### Searching crystals that contain zinc for a chosen volume per atom

Among 11 crystals that contain zinc, we search for one whose volume per atom equals 21.9 Å³ to within 0.6 Å³. Each candidate is calculated in turn with PBE in VASP.

For every candidate, the mean atomic mass is known in advance and is given in the following table.

```
candidate    structure  mean atomic mass (u)
ZnCd2S3         P6_3mc                  64.4
ZnSe3           I4/mmm                  75.6
Zn3H2             R-3m                  39.6
KZn3            P4/mmm                  58.8
Zn5Se2S3            P1                  58.1
ZnBe3Se         P6/mmm                  34.3
Zn3O4           P6/mmm                  37.2
Zn2CdSeS2        P-4m2                  64.4
ZnSe3             Pmmn                  75.6
Zn2Sn5N          P-3m1                  92.3
ZnS        zinc blende                  48.7
```

Among crystals that contain zinc, a higher mean atomic mass has mostly gone together with a larger volume per atom in earlier results, and the search makes use of this.

The first candidate is Zn3O4, and its volume per atom comes out as 11.7 Å³.

This is too low, so a crystal with a higher mean atomic mass is chosen next: ZnCd2S3, with a mean atomic mass of 64.4 u. It gives 24.1 Å³.

From a linear estimate based on the last two results, the target should lie at a mean atomic mass near 59.6 u. The nearest remaining candidate, KZn3 at 58.8 u, gives 25.0 Å³.

Contrary to the expected tendency, KZn3 lies further from the target. The mean atomic mass alone does not decide the outcome, and we continue. Since the value is too high, we move to a crystal with a lower mean atomic mass, namely ZnS at 48.7 u. Its result is 20.2 Å³.

The last two results, joined by a straight line, point to a mean atomic mass of about 52.3 u. We take Zn5Se2S3, whose mean atomic mass of 58.1 u is closest, and obtain 21.6 Å³.

That crystal meets the target within the tolerance, so the search concludes here, having taken five runs.